# Finding the biaxial strain in the (0001) plane at which MoSe2 (P6_3/mmc) reaches a set strain normal to the plane

For MoSe2 (P6_3/mmc), the biaxial strain in the (0001) plane is sought that brings the strain normal to the plane to −0.638 %, within 0.060 %, using PBE+D3(BJ) calculations in VASP 6.6.1. Calculations are available only at -1.5, -0.75, +0.75 and +1.5 %.

Starting at −0.75 %, the value is 0.320 %. The value so far is too high. Since a crystal that is stretched in a plane usually gets thinner across it, the next run uses +0.75 %, which gives −0.302 %. The linear estimate from the last two runs is about +1.56 %. The closest setting available is +1.5 %, which gives −0.597 %. The value falls within the tolerance, and no further runs are needed.